To find the share of Se replaced by S at which ZrHf2Se6 (single layer) has a mean nearest-neighbour distance of 2.658 Å (within 0.006 Å), I did a series of PBEsol runs with the unnamed plane-wave code. The calculations can only be run at 0, 33.3, 50, 83.3 and 100 %.

At 83.3 %, the starting point, the result was 2.544 Å.

Since the result is below the target and one run says nothing about the direction, I ran a second calculation at 100 %, which came to 2.532 Å.

The result got worse rather than better, so I tried the opposite direction with a run at 50 %, which gave 2.570 Å.

The last step helped but fell short, so the next run went further, to 0 %. The result was 2.659 Å.

That falls within the tolerance, so no further runs were needed.

Exactly 2.658 Å would, by interpolation between the runs, correspond to about 0.6 %.